Films that contain oxygen with a chosen ionisation energy

Which of these 9 films that contain oxygen has an ionisation energy of 5.10 eV, within 0.10 eV? Each candidate is calculated in turn, with PBE in VASP. Each candidate has a known band gap from earlier work. The values are these:

| candidate | crystal structure | film | band gap (eV) |
|---|---|---|---|
| ScNbO4(001) | I4_1/a | 8.0 Å | 3.3 |
| MgZnO2(11-20) | P3m1 | 9.9 Å | 2.0 |
| LaInCu2O4(010) | C2/m | 5.5 Å | 1.0 |
| LiBO2(110) | I-42d | 4.5 Å | 5.0 |
| MgGeO3(001) | C2/m | 11.8 Å | 2.6 |
| MgZn3O4(11-20) | R-3m | 6.1 Å | 0.5 |
| Li2CrO3(001) | C2/c | 9.3 Å | 0.5 |
| LaNO4(110) | I4_1/amd | 5.0 Å | 2.9 |
| Mg2ZnCdO4(110) | P4mm | 8.9 Å | 1.1 |

Earlier results for films that contain oxygen show a trend. Those with a larger band gap mostly have a higher ionisation energy. This guides the choice. Start with MgGeO3(001). Result: 7.14 eV. Too high. Next comes a crystal with a smaller band gap, MgZn3O4(11-20) (0.5 eV). Result: 5.07 eV. This crystal matches the target 5.10 eV. The search stops after two runs.